Among 10 crystals that contain tellurium, we seek an effective hole mass of 0.156 mₑ, allowing a deviation of 0.010 mₑ. Calculations with PBEsol+D3 in SIESTA proceed one candidate at a time. The table below lists the minimum direct gap for every candidate, taken from earlier calculations.

```json
[
  {"candidate": "GaAgTe2", "structure": "I-42d", "minimum direct gap (eV)": 0.39},
  {"candidate": "MgCd2Te3", "structure": "P3m1", "minimum direct gap (eV)": 1.25},
  {"candidate": "Zn2HgTe2Se", "structure": "I-4m2", "minimum direct gap (eV)": 0.37},
  {"candidate": "Cd4Te3S", "structure": "Pmm2", "minimum direct gap (eV)": 0.62},
  {"candidate": "Cd5Te4Se", "structure": "I-4", "minimum direct gap (eV)": 0.78},
  {"candidate": "In2HgTe4", "structure": "I-4", "minimum direct gap (eV)": 0.51},
  {"candidate": "Li2Te", "structure": "antifluorite", "minimum direct gap (eV)": 3.29},
  {"candidate": "Mg5Te4Se", "structure": "I-4", "minimum direct gap (eV)": 2.51},
  {"candidate": "AlGaCu2Te4", "structure": "I-4", "minimum direct gap (eV)": 0.85},
  {"candidate": "Zn3Te2S", "structure": "I-4m2", "minimum direct gap (eV)": 1.32}
]
```

The choice of candidates draws on earlier results for crystals that contain tellurium: within this group, a larger effective hole mass mostly accompanies a larger minimum direct gap.

1. The search starts with GaAgTe2. Its effective hole mass is 0.101 mₑ.
2. Too low a value calls for a larger minimum direct gap. With 0.78 eV, Cd5Te4Se fits, and its calculation yields 0.157 mₑ.

The result meets the target of 0.156 mₑ, so this crystal is the one sought.